The task was to find which of 16 crystals that contain oxygen had a volume per atom of 40.115 Å³, within 0.400 Å³. The volume per atom was calculated with PBE in VASP for one candidate at a time.

The known mean atomic mass of the candidates is listed in the next table.

```
candidate            mean atomic mass (u)
Al5O3 (P4/mmm)                      22.86
TiO2 (Cm)                           26.62
HfNb2Si2O2 (I4/mmm)                 64.64
AgO (CsCl type)                     61.93
Tl2CuO4 (I4/mmm)                    76.61
MgFe3O (P4/nmm)                     41.57
Si2O (Ama2)                         24.06
CaO (Fd-3m)                         28.04
MgO (C2/m)                          20.15
CdSnO2 (P-6m2)                      65.78
AlBiO4 (P-43m)                      49.99
NaTaO (P6_3/mmc)                    73.31
Mg2ZnO3 (Immm)                      27.00
KCaLaFeO6 (F-43m)                   36.99
IrSiO (Pm)                          78.77
La5O (I4/mmm)                      118.42
```

The choice was guided by earlier results for crystals that contain oxygen, in which a higher mean atomic mass was mostly found together with a larger volume per atom.

For the first candidate, TiO2, the volume per atom was 18.074 Å³.

Because the result was too low, the search turned to a higher mean atomic mass. La5O, with a mean atomic mass of 118.42 u, gave 39.875 Å³.

The result was within the tolerance, so this crystal was the one looked for.